Among 10 crystals of space group P-31m, we want one whose mean nearest-neighbour distance comes to 2.05 Å, within 0.01 Å. The calculations use PBEsol in ABINIT 10.8.3, one candidate at a time. The mean atomic mass is already known for every candidate. Here it is:

```
candidate	mean atomic mass (u)
PbAs2O6	50
SrAs2O6	37
W2C	127
Al2MoO6	27
Nb2PbO6	54
SrSb2O6	47
Ti6O	43
SrBi2O6	67
Y6O	78
Ta2PbO6	74
```

To choose well, we use what earlier results show for crystals of space group P-31m, namely that a higher mean atomic mass mostly comes with a larger mean nearest-neighbour distance.

1. We begin with PbAs2O6, and the result is 1.93 Å.
2. Since the result is too low, the next candidate should have a higher mean atomic mass. We take Ta2PbO6 (74 u) and get 2.05 Å.

This crystal meets the target of 2.05 Å, so no more candidates need to be checked. In total the search took two runs.